# Screening of crystals that contain zinc for a target maximum atomic spin moment

From 13 crystals that contain zinc, a crystal with a maximum atomic spin moment of 3.9 μB, within 0.2 μB, was sought. Each candidate was calculated individually with PBEsol in the unnamed code.

Earlier calculations had given the volume per atom of every candidate. These values are collected in the following table.

| candidate | structure | volume per atom (Å³) |
|---|---|---|
| MnZnAl4Te8 | C2 | 30.00 |
| Mn2ZnS3 | C2/m | 15.70 |
| Sr2Mn2ZnBi3 | I4mm | 27.43 |
| MnZnO3 | R32 | 9.55 |
| MgZnCuO3 | P3m1 | 11.59 |
| DyZnTl | P6_3/mmc | 22.62 |
| V2Zn3Al3 | C222 | 14.05 |
| LaMnZn2 | P4/mmm | 18.30 |
| TiZnCu2Se2S2 | Ama2 | 19.75 |
| Zn2CuAs2O8 | P-1 | 12.04 |
| ZnCuGe2O6 | R3 | 9.84 |
| V2Zn5Al | C222 | 14.16 |
| ZnCoPb2O4 | P4/mmm | 14.72 |

Candidates were selected using the trend found earlier for crystals that contain zinc: a larger volume per atom mostly came with a larger maximum atomic spin moment. The search began with ZnCuGe2O6, which gave 0.6 μB. As the last result was too low, the search moved to a larger volume per atom and took TiZnCu2Se2S2 (19.75 Å³), giving 0.2 μB. With TiZnCu2Se2S2, the value departed from the target, contrary to the guide. Since the volume per atom was evidently not the only influence, more candidates were tried. The next candidate, MnZnAl4Te8, was chosen for its larger volume per atom of 30.00 Å³, because the previous value was too low. It gave 4.1 μB. This value agreed with the target of 3.9 μB within the tolerance, and the crystal was taken as the one sought.